This section seeks, among 9 crystals of four elements, one whose volume per atom is 22.53 Å³ within 0.50 Å³. Each candidate is calculated in turn with r2SCAN in VASP 6.6.1. Each candidate's mean atomic mass is known in advance, as the following table shows.

| candidate | structure | mean atomic mass (u) |
|---|---|---|
| TiAlNiRu | P4mm | 59 |
| LuSc2BiO6 | P4/mmm | 57 |
| Hg3PtTeSe3 | P4/mmm | 145 |
| Sr3HfTi2O9 | Cmmm | 45 |
| LaLu3Y2O9 | Cm | 66 |
| Ti3V3Al2C4 | P3m1 | 33 |
| ZrHf2GeO8 | P2/m | 54 |
| Zn2GaCuSe4 | R3m | 72 |
| In4SbAsP2 | I-42m | 90 |

For crystals of four elements, earlier results indicate that a higher mean atomic mass usually comes with a larger volume per atom. The search uses this as a guide.

First, Sr3HfTi2O9 is calculated, giving a volume per atom of 12.62 Å³. With the value too low, In4SbAsP2 follows, having a higher mean atomic mass of 90 u. It gives 28.62 Å³. According to a linear estimate from the last two results, the target lies at a mean atomic mass of about 73 u. Among those left, Zn2GaCuSe4 is nearest (72 u) and gives 22.70 Å³. The tolerance is satisfied, which identifies this crystal as the one the search was looking for.